A hunt through crystals of space group C222 that contain oxygen for a given Debye temperature

We look among 9 crystals of space group C222 that contain oxygen for a Debye temperature of 379 K, within 5 K. The Debye temperature is computed for a single candidate at a time, using SevenNet-l3i5 in SevenNet.

We already know the mean atomic mass of all candidates. Here it is.

| candidate | mean atomic mass (u) |
|---|---|
| ZrTi2NbO8 | 33.99 |
| Ti3NbO8 | 30.37 |
| ZrHfGe2O8 | 45.25 |
| Hf3NbO8 | 63.03 |
| Zr3HfO8 | 48.35 |
| ZrHfNb2O8 | 48.63 |
| Ti3WO8 | 37.95 |
| Hf2SiGeO8 | 48.81 |
| Hf2TiO6 | 55.65 |

The choice follows a trend seen in earlier results for crystals of space group C222 that contain oxygen. In these crystals, the Debye temperature mostly falls as the mean atomic mass rises. A higher mean atomic mass usually means a lower Debye temperature. First up is Zr3HfO8, with a Debye temperature of 368 K. That falls short. Next is Ti3WO8, whose mean atomic mass is lower at 37.95 u. The calculation yields 376 K. That matches the target of 379 K. The search ends here, after two runs.